For BaPCl (Cc), the biaxial strain in the (001) plane giving a density of 3.63 g/cm³, within 0.01 g/cm³, is located through r2SCAN calculations in GPAW. Only the following settings are available for runs: -3, -2, -1 and 0 %.

Starting at 0 % gives 3.59 g/cm³. The current value is too low, and stretching a crystal usually lowers its density. The search therefore moves to -1 %. The result there is 3.63 g/cm³. The result lies within the tolerance, and no further runs are needed.